### Selecting a crystal by density of states near the Fermi level from crystals with the half-Heusler structure that contain silicon

Among 9 crystals with the half-Heusler structure that contain silicon, one with a density of states near the Fermi level of 1.14 states/eV per atom, within 0.02 states/eV per atom, was sought by calculating candidates in sequence with VASP 6.6.1 and r2SCAN. I took the structures from an earlier relaxation with PBE.

The search draws on the known mean atomic mass of each candidate, given in this table.

```
candidate  mean atomic mass (u)
CoMoSi                    60.99
NiPtSi                    93.95
VRuSi                     60.03
NiPdSi                    64.40
VPtSi                     91.37
VNiSi                     45.91
NiIrSi                    93.00
CoNiSi                    48.57
NiMoSi                    60.91
```

The choice was guided by earlier results for crystals with the half-Heusler structure that contain silicon, in which a higher mean atomic mass mostly came with a lower density of states near the Fermi level. I began with NiIrSi, which gave 0.84 states/eV per atom. The value was too low. NiPdSi has a lower mean atomic mass (64.40 u) and gave 0.58 states/eV per atom. NiPdSi did not follow the expected trend, and its result lies further from the target. Factors other than the mean atomic mass evidently play a part. With the result too low, a lower mean atomic mass was called for, and VNiSi (45.91 u) came next, giving 1.14 states/eV per atom. Its value matches the target of 1.14 states/eV per atom within the tolerance, so this is the crystal I was looking for.